Selecting one of the crystals of three elements by minimum direct gap

This section searches 13 crystals of three elements for one with a minimum direct gap of 3.819 eV within 0.100 eV. Each candidate's minimum direct gap is calculated in turn with r2SCAN, using VASP 6.6.1.

The formation energy of each candidate is known from earlier calculations and is listed below.

\begin{tabular}{lrr}
\hline
candidate & structure & formation energy (eV/atom) \\
\hline
MoTeS & R3m & -0.59 \\
In2TeS & Ima2 & -0.46 \\
AlInAs2 & P3m1 & -0.48 \\
CaCd2Sb2 & P-3m1 & -0.59 \\
MgGeN2 & I-42d & -0.76 \\
ZnPbF4 & Cmc2\_1 & -2.59 \\
Ti3Si5C8 & P-4 & -0.23 \\
YTlSe2 & R-3m & -1.63 \\
CdHgS2 & P-4m2 & -0.49 \\
In3BN4 & R-3m & 0.56 \\
SnSiO4 & F-43m & -2.18 \\
VCuO3 & R-3 & -1.96 \\
CdGeO3 & R-3 & -1.66 \\
\hline
\end{tabular}

Among crystals of three elements, a higher formation energy has mostly gone with a smaller minimum direct gap in earlier results. This trend is used to choose which candidate to try.

First to be calculated is YTlSe2, with a minimum direct gap of 2.447 eV.

This is too low, so a crystal with a lower formation energy comes next: ZnPbF4, whose formation energy is -2.59 eV/atom. It gives 5.409 eV.

Linear estimate from the last two results: formation energy about -2.07 eV/atom. Closest remaining candidate: VCuO3, at -1.96 eV/atom. Result: 0.751 eV.

A straight line through the two most recent results gives an estimated formation energy of -2.37 eV/atom for the target. SnSiO4, whose formation energy of -2.18 eV/atom is the nearest available, gives 3.790 eV.

With this the search is complete after four runs: this is the crystal required.